## Finding the strain along [110] under uniaxial stress that gives Ge3N4 (I-43d) a target transverse strain

We look for the strain along [110] under uniaxial stress at which Ge3N4 (I-43d) has a transverse strain of −0.3 %, within 0.1 %, and run PBEsol calculations in Quantum ESPRESSO 7.5 to find it. Runs exist only at the following settings: -2.4, -1.2, +1.2 and +2.4 %.

A first run at +2.4 % returns −0.6 %. So far the result is too low. Because a crystal that is stretched in one direction usually shrinks across it, the next run uses −1.2 % and obtains 0.3 %. A straight line through the two latest runs hits the target at roughly +1.2 %. At +1.2 %, the nearest available setting, the result is −0.3 %. The target, −0.3 %, is reached within the tolerance, and the search stops.